For HfSn3O8 (P-42m), the pressure giving a minimum direct gap of 2.50 eV within 0.01 eV is located with r2SCAN calculations in VASP. Computations were restricted to 0, 2, 4 and 6 GPa.

At 0 GPa, the first run yields 2.46 eV.

The first run used an extreme setting and gave a value below the target, so only settings on one side remain. The next is 2 GPa, which gives 2.53 eV.

The search ends without a match: 0 GPa and 2 GPa are adjacent settings whose results bracket 2.50 eV, but both lie outside the tolerance. 2 GPa comes closest, at 2.53 eV, and a straight line between the two results meets the target near 1.1 GPa.